r2SCAN calculations in GPAW are used to find, among 9 crystals of space group Fm-3m that contain fluorine, one with a minimum direct gap of 2.609 eV. A result within 0.100 eV counts as a match. Candidates are calculated one by one. Structures were relaxed beforehand with PBEsol.

Each candidate is listed below with its mean atomic mass, which is already known.

| candidate | mean atomic mass (u) |
|---|---|
| KNa2BiF6 | 40.80 |
| Cs2GaAgF6 | 55.74 |
| Cs2ScAgF6 | 53.26 |
| Cs2AlAgF6 | 51.47 |
| Na3InF6 | 29.78 |
| Rb2NiF6 | 38.18 |
| Cs2InAgF6 | 60.25 |
| KNa2AlF6 | 22.60 |
| KNa2ScF6 | 24.40 |

Earlier data on crystals of space group Fm-3m that contain fluorine link the mean atomic mass to the minimum direct gap. A higher mean atomic mass there mostly means a smaller minimum direct gap. This directs the search.

The first run is for KNa2BiF6. Its minimum direct gap is 4.233 eV. Above the target. The search turns to Cs2GaAgF6, whose mean atomic mass is 55.74 u, a higher value. Its result is 3.245 eV. This is too high. A crystal with a higher mean atomic mass is next: Cs2InAgF6, with 60.25 u. It gives 2.573 eV. That is close enough to 2.609 eV. This crystal is the one looked for.